Problem: which of 16 crystals of three elements has a bulk modulus of 61 GPa, within 7 GPa? The bulk modulus is calculated with PW91 in SIESTA, one candidate at a time. From earlier calculations, the candidates have the mean nearest-neighbour distances shown in the table.

| candidate | structure | mean nearest-neighbour distance (Å) |
|---|---|---|
| LiBiTe2 | R-3m | 3.07 |
| MgSiAs2 | I-42d | 2.46 |
| CaTiO3 | cubic perovskite | 2.10 |
| Al2NiRh | P4/mmm | 2.54 |
| KMgAs | P4/nmm | 3.00 |
| Na3CuI4 | P-43m | 2.81 |
| AlInO3 | R-3c | 1.97 |
| LiNbO3 | R-3 | 1.95 |
| TaNbP2 | Imm2 | 2.54 |
| CaGa2Se4 | I-4 | 2.53 |
| ScAlO3 | R3c | 1.93 |
| HgCdSe2 | P3m1 | 2.67 |
| TaInO2 | P-6m2 | 2.21 |
| SnPbO3 | cubic perovskite | 2.25 |
| NbMoN2 | P-6m2 | 2.19 |
| Na3LiI4 | P-43m | 2.95 |

To choose the next candidate, use the trend seen earlier for crystals of three elements: those with a larger mean nearest-neighbour distance mostly have a lower bulk modulus. First comes AlInO3. Its bulk modulus is 182 GPa. The result lies above the target, so MgSiAs2, whose mean nearest-neighbour distance is larger at 2.46 Å, is tried. It gives 59 GPa. Match found. The search is complete after two runs.